Band gap of crystals that contain zinc: search for a target value

This search looked among 15 crystals that contain zinc for one with a band gap of 1.8 eV, within 0.1 eV, calculating one candidate after another with LDA in VASP. These calculations used structures relaxed previously with PBE.

Each candidate's mean atomic mass, known beforehand, is given in the table below.

```json
[
  {"candidate": "MgZnO2", "structure": "Cm", "mean atomic mass (u)": 30},
  {"candidate": "ZnO", "structure": "P6_3mc", "mean atomic mass (u)": 41},
  {"candidate": "Lu2Zn3In3", "structure": "Pmm2", "mean atomic mass (u)": 111},
  {"candidate": "Mg3Zn3Al3GaO12", "structure": "Cm", "mean atomic mass (u)": 28},
  {"candidate": "ZnCd4Te5", "structure": "Imm2", "mean atomic mass (u)": 115},
  {"candidate": "MgZnCd2Te4", "structure": "Amm2", "mean atomic mass (u)": 103},
  {"candidate": "MgZnF4", "structure": "P-42_1m", "mean atomic mass (u)": 28},
  {"candidate": "Mg2Zn2Si4P5N3", "structure": "P1", "mean atomic mass (u)": 31},
  {"candidate": "Zn3Ga3Pt4", "structure": "P2/m", "mean atomic mass (u)": 119},
  {"candidate": "ZnS", "structure": "P6_3mc", "mean atomic mass (u)": 49},
  {"candidate": "ZnAl4Pd", "structure": "I422", "mean atomic mass (u)": 47},
  {"candidate": "Zn4GaInO7", "structure": "P6_3/mmc", "mean atomic mass (u)": 43},
  {"candidate": "ZnSe", "structure": "P6_3mc", "mean atomic mass (u)": 72},
  {"candidate": "Ba4ZnCdSn2", "structure": "R-3m", "mean atomic mass (u)": 121},
  {"candidate": "Zn3CdSeS3", "structure": "Cm", "mean atomic mass (u)": 60}
]
```

The choice was guided by earlier results for crystals that contain zinc, in which a higher mean atomic mass mostly went with a smaller band gap. Mg2Zn2Si4P5N3 came first and gave a band gap of 1.0 eV. Since the value fell short of the target, Mg3Zn3Al3GaO12, with its lower mean atomic mass of 28 u, was taken next, giving 2.4 eV. Since the value exceeded the target, MgZnO2, with its higher mean atomic mass of 30 u, was taken next, giving 1.8 eV. This one fell within the tolerance and was taken as the result of the search for 1.8 eV.